Tuning the maximum zone-centre phonon frequency without LO shift of TiPtGe (half-Heusler) by pressure

I need the pressure at which TiPtGe (half-Heusler) has a maximum zone-centre phonon frequency without LO shift of 255.28 cm⁻¹, with a tolerance of 2.00 cm⁻¹. To find it I ran PBEsol calculations in VASP 6.6.1 at several settings. For this check, calculations are possible at 0, 3, 6 and 12 GPa only, and I cannot add intermediate settings.

Starting point: 0 GPa, with a result of 247.64 cm⁻¹. I began at one end of the available settings. The value was too low, so the only settings left to try were on one side, and I continued with 3 GPa. It gave 256.49 cm⁻¹. The result is within tolerance of the target, so no further runs are needed. Total: two runs. An interpolation between the runs puts the exact value of 255.28 cm⁻¹ at about 2.59 GPa.